## Tuning the uniaxial stress of ZrTa2 (I4/mmm) by varying the strain along [001] under uniaxial stress

Which strain along [001] under uniaxial stress brings the uniaxial stress of ZrTa2 (I4/mmm) to 1.682 GPa within 0.400 GPa? PBEsol runs in VASP decide it. Settings other than -3, -1.5, +1.5 and +3 % cannot be run.

The first setting, -3 %, gives -4.198 GPa. So far the value is too low. It is known that more stretching needs more tensile stress, so the next run uses +1.5 % and gives 1.932 GPa. This lies within tolerance. No further runs are needed.